The goal here is to find, among 10 crystals that contain scandium, one with an effective electron mass of 0.304 mₑ, within 0.020 mₑ. Candidates were calculated one after another with PBE in VASP 6.6.1.

Previous calculations already provide the band gap for all candidates. They are collected in the table.

\begin{tabular}{lr}
\hline
candidate & band gap (eV) \\
\hline
LaSc2BiO6 (P4/mmm) & 1.76 \\
Sc4Al3InN8 (C2/m) & 1.05 \\
YSc2AlIn2N6 (C2) & 1.62 \\
ScAuO2 (R-3m) & 1.84 \\
ScGa2As3 (Cm) & 0.53 \\
YSc2In2N5 (C2/m) & 1.42 \\
Sc3AlGa4S12 (R3) & 1.27 \\
Sc4AlGa3N8 (Pm) & 2.64 \\
ScAl5N6 (P31m) & 3.88 \\
Sc3Al4InN8 (R-3m) & 1.41 \\
\hline
\end{tabular}

Earlier results for crystals that contain scandium show that those with a larger band gap mostly have a larger effective electron mass. This guides the choice of the next candidate.

The search begins with ScAl5N6, which gives 1.102 mₑ.

That is too high, so a crystal with a smaller band gap comes next: Sc3AlGa4S12, with a band gap of 1.27 eV. It gives 0.275 mₑ.

The last two results, joined by a straight line, suggest a band gap of about 1.36 eV. The nearest candidate still available is Sc3Al4InN8 at 1.41 eV. It gives 0.457 mₑ.

No match found. The guiding rule and the data gathered point to a band gap from 1.27 eV to 1.41 eV, and none of the remaining candidates has one in that interval. Closest so far: Sc3AlGa4S12, with 0.275 mₑ.